We want to find the biaxial strain in its plane at which Mo2SeS3 (single layer) has a mean nearest-neighbour distance of 2.4067 Å, within 0.0010 Å. To find it, we use calculations with Stillinger-Weber, carried out in LAMMPS. Calculations are available only at the following settings: 0, +0.5, +1 and +2 %.

We start at 0 % and obtain 2.4035 Å.

The value so far is too low. Since stretching a crystal usually moves its atoms apart, the next setting should lie on the side this indicates, so we try +1 %. It gives 2.4151 Å.

From a straight line through the two most recent results, the target lies at about +0.28 %. So the next run is at +0.5 %, the nearest available setting. It gives 2.4093 Å.

No available setting meets the target. The neighbouring settings 0 % and +0.5 % give results on either side of 2.4067 Å, yet both fall outside the tolerance. The nearest is +0.5 %, with 2.4093 Å, and linear interpolation between the two places the target at about +0.28 %.